In this part we want to find the thickness of a film with (110) faces at which the electron affinity of AlAs (zinc blende) reaches 3.60 eV, within 0.03 eV. To answer this we ran calculations with r2SCAN in VASP. Our choice was restricted to the settings we could actually run, which were 4, 8, 12.1 and 16.1 Å.

The run at 8 Å comes out at 4.14 eV. This is higher than we want, and we need a second point to see which way to go. At 4 Å we get 3.62 eV. That is within the tolerance, so the search stops here.